Finding a target band gap among crystals of space group Pmm2 that contain phosphorus

Which of 13 crystals of space group Pmm2 that contain phosphorus has a band gap of 1.303 eV, within 0.060 eV? We calculate the band gap with PBE in VASP, one candidate at a time. The following table shows the mean atomic mass, known in advance for every candidate.

```
candidate,mean atomic mass (u)
ZrWPBr,96.49
Ca2Li2AsP,33.32
Al2In2Sb3P,84.98
Ga2In2As3P,78.10
Al5GaAs5P,50.85
AlIn3SbP3,73.27
AlGaAsP,50.65
AlGa3P4,45.01
Al3Ga3AsP5,43.33
AlGaSbP,62.36
AlGaBiP,84.16
In2AsP,83.88
In4SbP2N,82.12
```

Earlier results for crystals of space group Pmm2 that contain phosphorus guide the search. In these crystals, the band gap is mostly smaller when the mean atomic mass is higher.

We begin with AlGaAsP and obtain 1.493 eV.

Since the value is too high, we choose AlGaSbP, with a higher mean atomic mass of 62.36 u. The calculation gives 0.228 eV.

A linear estimate gives a mean atomic mass of about 52.41 u. Al5GaAs5P comes nearest among the remaining candidates, with 50.85 u, and its result is 1.319 eV.

That matches the target of 1.303 eV, and the search stops after three runs.